Matching a required effective hole mass within crystals of four elements

The task is to identify which of 13 crystals of four elements reaches an effective hole mass of 0.39 mₑ within 0.06 mₑ. Calculations with PBEsol in the unnamed code treat one candidate at a time. The following table reports the band gap of each candidate from earlier calculations.

```
candidate           band gap (eV)
Y2Sc2InN5 (C2/m)             0.70
Al2GaInS6 (R3)               1.63
Zn6Te2Se3S (P1)              0.43
GaCd2AgS4 (I-42m)            0.89
ZnCd5SeS5 (P31m)             1.03
CsRb3Pb4Br12 (Pm)            2.70
MgZnCd2Te4 (Pm)              1.05
Li2VBiO6 (R3)                1.24
Ba3Na3Bi2P (P-6)             0.52
Zr2Hf2GeO10 (R-3m)           2.35
ZrGePb2O6 (Amm2)             2.40
LaScAl2O6 (P-3m1)            3.55
YGa2InO6 (P-3m1)             1.91
```

Within crystals of four elements, earlier results link a larger band gap to a larger effective hole mass in most cases. The candidates are chosen accordingly. For Al2GaInS6, the first candidate, the calculation gives 0.63 mₑ. This result is too high, so the next candidate has a smaller band gap: Li2VBiO6, with 1.24 eV. It gives 1.48 mₑ. Contrary to the rule of thumb, Li2VBiO6 lies further from the target than the previous candidate. Other factors besides the band gap evidently matter, and the search goes on. Because the result is too high, Zn6Te2Se3S is calculated next. Its band gap of 0.43 eV is smaller, and it yields 0.41 mₑ. This crystal matches the target 0.39 mₑ, so the search stops here after three runs.